### Tuning the lattice parameter c of LaLuO3 (P3m1) by pressure

This search looks for the pressure that gives LaLuO3 (P3m1) a lattice parameter c of 5.92 Å, with a tolerance of 0.01 Å. All runs use PET-OMat-S in UPET. The available settings are limited to 0, 3, 6 and 12 GPa.

The search starts at 0 GPa, which gives 6.00 Å. It is known that pressure usually shortens the lattice parameters. The value so far being too high, 6 GPa was chosen next and gave 5.84 Å. A linear estimate from the last two results puts the target near 3.0 GPa. The closest setting is 3 GPa, which gives 5.92 Å. After three runs, the setting 3 GPa gives 5.92 Å, which meets the target of 5.92 Å.

The following table gives every run described above, in order of execution.

```
pressure (GPa)  c (Å)
0                6.00
6                5.84
3                5.92
```